A search is made among 8 crystals that contain tin for a band gap of 0.97 eV, within 0.10 eV. One candidate at a time is calculated, with mBJ in VASP 6.6.1. The crystal structures had been relaxed with a different method, PBEsol, before these calculations. The mean atomic mass of each candidate is already known and is listed below.

| candidate | structure | mean atomic mass (u) |
|---|---|---|
| Si8GeSnC10 | Pm | 27 |
| SnSiO4 | I4_1md | 35 |
| Cd2SiSnO6 | R3 | 47 |
| Si2GeSnO8 | I-4m2 | 31 |
| Si14GeSn | P-42m | 37 |
| AlCuSn2P4 | I-4 | 56 |
| ZnSnAsP | I2_12_12_1 | 72 |
| Sc2Ni2SnTe | R3m | 76 |

Earlier results for crystals that contain tin show that those with a higher mean atomic mass mostly have a smaller band gap. This was used to guide the choice.

1. Si8GeSnC10 is calculated first. Its band gap comes out as 1.83 eV.
2. Too high. Next comes Si14GeSn, whose mean atomic mass is higher (37 u). Result: 0.96 eV.

This crystal meets the target. The search was completed in two runs.